SrF2 (fluorite) with the thickness of a film with (111) faces varied to match a required band gap

Using r2SCAN in VASP 6.6.1, we searched for the thickness of a film with (111) faces at which the band gap of SrF2 (fluorite) equalled 7.159 eV within 0.004 eV. Only 6.6, 9.9, 13.2 and 16.6 Å were open to calculation, so the answer had to be chosen from among these values.

At 13.2 Å, the first calculation gave 7.227 eV.

The value was too high. Since one run could not tell us the direction, we tried 9.9 Å next and obtained 7.200 eV.

The last step went the right way but not far enough, so the next run was made further on, at 6.6 Å. It gave 7.158 eV.

This was within the tolerance of the target, and the search ended after three runs.

The following table summarises the runs in the order in which they were done.

<table>
<tr><th>thickness (Å)</th><th>band gap (eV)</th></tr>
<tr><td>13.2</td><td>7.227</td></tr>
<tr><td>9.9</td><td>7.200</td></tr>
<tr><td>6.6</td><td>7.158</td></tr>
</table>